Using VASP with r2SCAN, runs at several values of the share of Nb replaced by Ta are made until the lattice parameter a of Nb2AsP (Cm) is within 0.001 Å of 12.079 Å. Runs are available only at the following settings: 0, 25, 50, 75 and 100 %.

The first calculation is done at 100 % and comes out at 12.057 Å. The search started at one end of the range of settings. That first value was too low, so the search has to head the other way. Trying 50 % gives 12.076 Å. Going the same way a bit further, the run at 25 % gives 12.079 Å. This result is close enough to the target of 12.079 Å, and the search stops after three runs.